My goal was a volume per atom of 10.82 Å³ for Ta2W2CN3 (Imm2), within 0.01 Å³, by adjusting the strain along [100] under uniaxial stress. I did the calculations in SevenNet at the SevenNet-0 level. Of all the settings, only -1.2, 0, +1.2 and +2.4 % are open to me for runs.

I began with −1.2 %, which gave 10.77 Å³. The value so far was too low. Since stretching a crystal usually gives it more volume, I knew which side to go to, and the next run at +1.2 % gave 10.88 Å³.

A linear estimate from the two latest runs gives about −0.1 %. The nearest available setting is 0 %, and there the result was 10.82 Å³. Close enough to the target, so I stopped here.